In this exercise we ask at which strain along [001] under uniaxial stress the density of SnO2 (rutile) reaches 7.188 g/cm³, within 0.007 g/cm³. We answer the question with LDA calculations in CP2K. For this task, the runs have been set up at -3, -1.5, 0, +1.5 and +3 % and at no other settings.

At 0 %, where we start, the calculation gives 7.116 g/cm³. Since the value is too low and stretching a crystal usually lowers its density, there is no need to test settings on the other side. The next run, at -1.5 %, produces 7.151 g/cm³. Fitting a straight line through the last two runs, we expect the target at about -3.1 %, so the next run is at -3 %, the nearest possible setting. It gives 7.186 g/cm³. This meets the target of 7.188 g/cm³ within the tolerance, and the search is complete.